The band gap of crystals that contain gallium and the search for a set value

Goal: a band gap of 0.554 eV, within 0.050 eV. Candidates: 10 crystals that contain gallium. Method: PBEsol in GPAW 26.7.0, one candidate per run. The crystal structures were relaxed beforehand with PBE.

For every candidate, we already know the mean atomic mass:

```
candidate      structure  mean atomic mass (u)
GaIn2N3             P3m1                  56.9
CrGaFeCu            P4mm                  60.3
AlGa4As5             I-4                  68.0
AlGaIn2Sb3As        Pmm2                  95.8
Al4Ga3InAs2P6         Cm                  48.0
AlGa5As6            C222                  68.8
Al5GaSb6            P3m1                  77.9
Ga3AlN4               Pm                  36.5
CaZrGa2Pb2          Amm2                 114.2
AlGa3In2Sb6         P3m1                  99.7
```

In crystals that contain gallium, mean atomic mass and band gap mostly move in opposite directions: a higher mean atomic mass goes with a smaller band gap. Earlier results show this, and we use it here.

For Ga3AlN4, the first candidate, the band gap is 2.244 eV.

Too high. We move to a higher mean atomic mass and pick AlGaIn2Sb3As, whose mean atomic mass is 95.8 u. This gives 0.000 eV.

From a straight line through the two most recent points, a mean atomic mass of about 81.2 u is expected to meet the target. Among those left, Al5GaSb6 (77.9 u) is nearest, and its result is 0.551 eV.

This is the crystal we wanted. It took three runs.